**Dependence of the density of LaIn5Ir (P4/mmm) on biaxial strain in the (001) plane, with a search for a set value**

The question addressed here is at which biaxial strain in the (001) plane the density of LaIn5Ir (P4/mmm) equals 9.00 g/cm³ to within 0.01 g/cm³. Calculations with PBEsol in GPAW are used to answer it. The available runs are restricted to the settings -0.8, 0, +0.8 and +1.6 %.

Starting at +0.8 %, the calculation returns 9.09 g/cm³.

It is known that stretching a crystal usually lowers its density. With the present value too high, the appropriate next setting is +1.6 %, and it gives 9.00 g/cm³. With this result the target of 9.00 g/cm³ is met within the tolerance, and the search ends.